Search among films that contain calcium for a target work function

From a set of 11 films that contain calcium, a crystal with a work function of 2.68 eV, allowing a deviation of 0.08 eV, is to be found. Each candidate is calculated individually in VASP 6.6.1 at the PBE level.

The following table lists the mean nearest-neighbour distance of every candidate, as known from earlier calculations.

```
candidate	crystal structure	film	mean nearest-neighbour distance (Å)
CaAl2C2(110)	P2/m	7.5 Å	2.049
CaMg(11-20)	R-3m	7.4 Å	3.329
CaNi2As2(100)	I4/mmm	4.1 Å	2.394
CaMg2Sn2S5(100)	I4/mmm	6.0 Å	2.643
BaCa2Si3(100)	–	8 Å, Ca at the surface	2.824
Ca2ZnSn(010)	Amm2	8.7 Å	2.932
CaSn(100)	Cmcm	9.6 Å	3.078
CaZn3Se4(010)	Amm2	5.1 Å	2.447
SrCa(101)	P4/mmm	13.4 Å	3.975
Ca2MgPdPt(100)	Imm2	6.5 Å	2.757
CaAg2P2(100)	I4/mmm	4.2 Å	2.518
```

The choice of candidates is guided by earlier results for films that contain calcium, in which a larger mean nearest-neighbour distance mostly goes with a smaller work function. The search starts with CaSn(100), which gives 3.51 eV. This result is above the target, so a crystal with a larger mean nearest-neighbour distance is taken next: CaMg(11-20), whose mean nearest-neighbour distance is 3.329 Å. It gives 2.66 eV. This crystal is therefore accepted as the one looked for, and the search is concluded.